### Finding the share of Cl replaced by Br that gives LiCl (rock salt) the wanted band gap

Using HSE06@PBE in GPAW, we search for the share of Cl replaced by Br that gives LiCl (rock salt) a band gap of 6.55 eV, within 0.08 eV. The calculations start from structures that had already been relaxed with PBEsol. Calculations were possible only at 0, 25, 50, 75 and 100 %.

The search begins at 25 %, with a result of 7.38 eV. This is too high, but a single point does not show the direction, so we make a second run at 50 %. The result is 6.90 eV.

Drawing a straight line through the last two results, we expect the target at about 68 %. The nearest setting we can use is 75 %. It gives 6.60 eV. With this result inside the tolerance, we can stop the search.